## Locating the biaxial strain in the (0001) plane at which Ru (hcp) attains a prescribed c-axis Drude plasma energy

The question here is at which biaxial strain in the (0001) plane the c-axis Drude plasma energy of Ru (hcp) reaches 9.534 eV, within 0.020 eV, and calculations with PBEsol in VASP 6.6.1 are used to answer it. At our disposal are runs at the settings -3, -2, -1 and 0 % and at no others, and it is within this set that the answer has to be found.

We begin at -3 %, where the calculation gives 9.945 eV. The search began at an end of the available settings, where the result proved too high. With every remaining option on the opposite side, the natural next step was -2 %, and it produced 9.862 eV. The direction was right but the step too small, so the next run is made further on, at -1 %, and gives 9.707 eV. The last two runs, joined by a straight line, suggest that the target is reached at about +0.1 %. We therefore take 0 %, the nearest setting, and obtain 9.546 eV. This lies within the tolerance, and the search ends here.